**Na2H2SeO (Pm): the pressure for a given band gap**

The task is to find the pressure at which Na2H2SeO (Pm) has a band gap of 3.426 eV, within 0.005 eV. The calculations use HSEsol in VASP 6.6.1. The structures were relaxed with LDA before these calculations. Runs are possible only at 0, 4, 8 and 12 GPa.

The first run, at 0 GPa, gives 3.439 eV. The first run used a setting at one end of the range. Its value was too high. Only settings on one side remain. The next run uses 8 GPa. It gives 3.426 eV. This meets the target of 3.426 eV. The search took two runs.